Problem: for GaB7N8 (Imm2), which pressure brings the band gap to 1.44 eV within 0.01 eV? Each trial is an r2SCAN+D4 calculation in VASP. Only the settings 0, 0.5, 1 and 1.5 GPa can be used for runs.

We begin at 0 GPa and obtain 1.59 eV. Result of the first run: too high, at the end of the range. Hence the search continues on the one remaining side, with 0.5 GPa, which gives 1.51 eV.

Drawing a straight line through the last two points puts the target near 0.94 GPa. We run the nearest setting, 1 GPa, and get 1.43 eV. This is within the tolerance, and the search stops here, after three runs.

All runs described above appear in the table below, in the sequence in which they were carried out.

| pressure (GPa) | band gap (eV) |
|---|---|
| 0 | 1.59 |
| 0.5 | 1.51 |
| 1 | 1.43 |